Calculations with r2SCAN in VASP 6.6.1 show at which biaxial strain in the (001) plane the strain normal to the plane of Ge3Sn2Se4S (Cm) comes to −0.39 %, within 0.08 %. The calculations can be done at -1, -0.5, +0.5 and +1 % only.

At +1 %, the first run yields −0.74 %.

A value that is too low calls for a change of setting. Since a crystal that is stretched in a plane usually gets thinner across it, the change went toward +0.5 %. This gave −0.43 %. This is within the tolerance, and the search ends.